This workflow looks for the pressure that brings the mean nearest-neighbour distance of ZnCdSeS (P3m1) to 2.417 Å, with a tolerance of 0.004 Å. The calculations use PBEsol in VASP 6.6.1. Runs are available only at the following settings: 0, 2, 4 and 6 GPa.

At 0 GPa, the first calculation gives 2.441 Å. The next setting follows from the fact that pressure usually brings the atoms closer together. Since the value so far is too high, the run is made at 2 GPa, and the result is 2.414 Å.

That is close enough to the target of 2.417 Å, and the search stops after two runs. From an interpolation between the calculated runs, the value of exactly 2.417 Å corresponds to about 1.78 GPa.